We want the biaxial strain in the (0001) plane at which Ge3N4 (P6_3/m) has a mean nearest-neighbour distance of 1.831 Å, give or take 0.002 Å, and find it with PBEsol in GPAW. Any answer must be taken from the settings that can actually be run, which are -3.6, -2.4, -1.2 and 0 %.

A first calculation at 0 % yields 1.846 Å. So far the result is too high, and we know that stretching a crystal usually moves its atoms apart. That points to −2.4 % as the next setting. It gives 1.825 Å. The linear estimate based on the last two results is about −1.7 %, so the next run is at −1.2 %, the nearest available setting. It gives 1.835 Å. Since −2.4 % and −1.2 % are next to each other among the settings and the target of 1.831 Å lies between their results, there is nothing further to try. Neither is within the tolerance. The nearer result is 1.835 Å, for −1.2 %, and a straight line between the two reaches the target at about −1.7 %.